Which of the 9 sheets that contain cobalt reaches a maximum atomic spin moment of 0.40 μB, within 0.08 μB? The candidates are calculated in turn with PBE, using VASP 6.6.1.

For each candidate, the mean nearest-neighbour distance has already been calculated. These values are collected in the following table.

| candidate | mean nearest-neighbour distance (Å) |
|---|---|
| CoCl2 | 2.438 |
| Cd2FeCoBr8 | 2.655 |
| CoI2 | 2.776 |
| CoICl | 2.450 |
| CoNiTeSe | 2.387 |
| CoS2 | 2.243 |
| CoSe | 2.307 |
| CoCuTeSe | 2.440 |
| CoNiBr4 | 2.558 |

Since earlier results for sheets that contain cobalt show that a larger mean nearest-neighbour distance mostly comes with a larger maximum atomic spin moment, the candidates are chosen with this in mind.

1. The first candidate is Cd2FeCoBr8, and its maximum atomic spin moment comes out as 3.56 μB.
2. The result exceeds the target. The next candidate therefore has a smaller mean nearest-neighbour distance: CoS2 (2.243 Å), which gives 0.25 μB.
3. According to a straight line through the last two points, the target lies at a mean nearest-neighbour distance of about 2.262 Å. The remaining candidate closest to this is CoSe (2.307 Å), giving 0.41 μB.

This crystal is therefore the one that was sought, and the search ends here.